**Target minimum direct gap of MgZnSi2O6 (Cm): determination of the strain along [010] under uniaxial stress**

The strain along [010] under uniaxial stress is sought at which MgZnSi2O6 (Cm) has a minimum direct gap of 3.32 eV within 0.01 eV. Each run is a PBEsol calculation in VASP 6.6.1. Calculations are available only at -1, 0, +1 and +2 %.

The search begins at +1 %, giving 3.36 eV. The result exceeds the target, and one run cannot show the way, so a run at -1 % follows. It yields 3.44 eV. The last two runs, joined by a straight line, reach the target at about +2.0 %. The run at +2 %, the nearest setting, yields 3.32 eV. The target of 3.32 eV is met at +2 % with 3.32 eV, after three runs.